The aim of this experiment is to find the biaxial strain in the (001) plane at which Na2S (antifluorite) has a minimum direct gap of 2.42 eV, with a tolerance of 0.01 eV. The runs use PBE in VASP. The possible settings for a run are limited to -0.5, 0, +0.5 and +1 %, so the answer has to be found among these values.

Starting at 0 %, the result is 2.46 eV. A second run at +1 % is needed, as the value is too high and one point alone cannot show which way to go. It yields 2.39 eV.

From the last two results a linear estimate of +0.57 % follows. The nearest available setting to this is +0.5 %, which gives 2.42 eV. This value satisfies the tolerance, so the protocol stops at this point.

All runs of this procedure are summarised in the following table, in chronological order.

| strain (%) | minimum direct gap (eV) |
|---|---|
| 0 | 2.46 |
| 1 | 2.39 |
| 0.5 | 2.42 |